**On the biaxial strain in the (0001) plane required for a prescribed in-plane stress of Zn2CdS3 (R3)**

For Zn2CdS3 (R3), the biaxial strain in the (0001) plane is sought at which the in-plane stress comes to 1.078 GPa, with a tolerance of 0.200 GPa. The runs are PBE calculations performed in VASP 6.6.1. Runs can be performed at -2, -1, +1 and +2 % and at no other settings.

The first run, at +2 %, gives 2.225 GPa.

The current value is too high. It is known that more stretching needs more tensile stress. The search therefore moves to +1 %, which yields 1.148 GPa. This value meets the target of 1.078 GPa within the tolerance, and no further run is needed.